Which of the 14 crystals of three elements has a volume per atom of 9.42 Å³, give or take 0.70 Å³? I checked one candidate at a time with rev-vdW-DF2 calculations in VASP 6.6.1. Below is the mean atomic mass of each candidate, which was known beforehand.

```
candidate  structure  mean atomic mass (u)
Ga2GeTe4         R3m                 103.2
PtReSe4         P2/m                 116.2
ReWO6           Amm2                  58.3
TaRuTe4         P2/m                 132.1
ScB7N8          Imm2                  14.5
Re2TeS3       Pmn2_1                  99.4
ZnSnO3           R-3                  46.4
In3Ag5O4          Cm                  79.0
InBi3Se6         R3m                 121.6
Cr2PCl          P4mm                  42.6
TiAl3O6           R3                  22.5
HfPtSe4        P-3m1                 114.9
AuBiH4          Cmmm                  68.3
Hf3Se5S           R3                 106.9
```

Earlier results for crystals of three elements show that those with a higher mean atomic mass mostly have a larger volume per atom as well, so I used that to guide the choice.

Starting with Cr2PCl, I got a volume per atom of 16.83 Å³.

Since the result was too high, I moved to a crystal with a lower mean atomic mass, ScB7N8 (14.5 u), and got 9.64 Å³.

That matches the target of 9.42 Å³, so the search among the crystals ended here after two runs.